At which biaxial strain in the (001) plane does the minimum direct gap of CoRh2O4 (spinel) come to 0.914 eV, within 0.006 eV? This is answered by r2SCAN calculations carried out in GPAW 26.7.0. Results can be obtained at -2, -1, 0, +1 and +2 % and at no intermediate or additional settings.

At 0 %, a value of 0.959 eV is obtained. This is too high, and the direction is not yet known, so a second run is made at -1 %. It gives 0.913 eV.

The target of 0.914 eV is thus met within the tolerance, and the search is concluded after two runs. Interpolation between the runs places exactly 0.914 eV at about -0.98 %.